Among 13 films with (11-20) faces, which one has a surface energy of 2.751 J/m², within 0.090 J/m²? Calculations with PET-OMat-S in UPET 0.3.1 check one candidate at a time. Earlier calculations provide the mean nearest-neighbour distance. The table shows it for each candidate.

| candidate | crystal structure | film | mean nearest-neighbour distance (Å) |
|---|---|---|---|
| GeC(11-20) | R-3m | 16.3 Å | 1.765 |
| CoNi2Si6(11-20) | P-3m1 | 7.5 Å | 2.311 |
| Si3C(11-20) | R3m | 6.6 Å | 1.986 |
| Al2GaIn2Sb5(11-20) | R3m | 6.8 Å | 2.742 |
| SiC(11-20) | NiAs type | 4.3 Å | 1.883 |
| RhMo(11-20) | WC type | 8.2 Å | 2.624 |
| MnZnSe2(11-20) | P3m1 | 6.1 Å | 2.451 |
| TaSiC2(11-20) | R3m | 4.8 Å | 1.896 |
| NiAg(11-20) | WC type | 8.2 Å | 2.492 |
| CaAl2GaAs(11-20) | P3m1 | 4.2 Å | 2.639 |
| KNaCl2(11-20) | R-3m | 10.6 Å | 2.855 |
| CoAg(11-20) | WC type | 8.0 Å | 2.483 |
| Al3CuAg(11-20) | P3m1 | 8.4 Å | 2.545 |

Among films with (11-20) faces, earlier results link mean nearest-neighbour distance and surface energy. A larger mean nearest-neighbour distance mostly means a lower surface energy. We pick candidates on that basis.

First candidate: MnZnSe2(11-20). Result: 0.331 J/m². Below the target. The next candidate, SiC(11-20), has a smaller mean nearest-neighbour distance of 1.883 Å. It gives 2.791 J/m². This is the crystal we were looking for.